## Lattice parameter c of Ti5TlSe8 (C2/m) as a function of pressure

This search varies the pressure for Ti5TlSe8 (C2/m). The target is a lattice parameter c of 8.97 Å, give or take 0.01 Å. The calculations use PET-MAD-S 1.6 in UPET 0.3.1. The runs are limited to 0, 1, 2 and 3 GPa.

A run at 0 GPa comes first. It gives 9.14 Å. The value so far is too high. We know that pressure usually shortens the lattice parameters. This points to 1 GPa as the next setting. It gives 9.08 Å. The last two runs, joined by a straight line, hit the target near 2.8 GPa. The closest available setting is 3 GPa, which gives 8.97 Å. The result lies within the tolerance. No further runs are needed.